### Target mean nearest-neighbour distance within crystals of space group P3_221: candidate search

Sought is the crystal among 9 crystals of space group P3_221 with a mean nearest-neighbour distance of 1.62 Å, within 0.04 Å. The mean nearest-neighbour distance is calculated one candidate at a time with r2SCAN+D3(BJ) in VASP 6.6.1. The following table gives the mean atomic mass of each candidate, known in advance.

```
candidate  mean atomic mass (u)
S                         32.06
O                         16.00
SiO2                      20.03
HgTe                     164.09
CdSe                      95.69
HgS                      116.33
Se                        78.97
HgSe                     139.78
HgO                      108.29
```

The choice is guided by a trend seen in earlier results for crystals of space group P3_221: the mean atomic mass and the mean nearest-neighbour distance mostly rise together.

1. S is calculated first, giving 2.06 Å.
2. This is too high, so a crystal with a lower mean atomic mass is taken next: O, with 16.00 u. It gives 1.43 Å.
3. From a straight line through the two latest results, a mean atomic mass of about 20.84 u is expected. Of the remaining crystals, SiO2 (20.03 u) is nearest, giving 1.61 Å.

With three runs made in total, this crystal is identified as the one sought.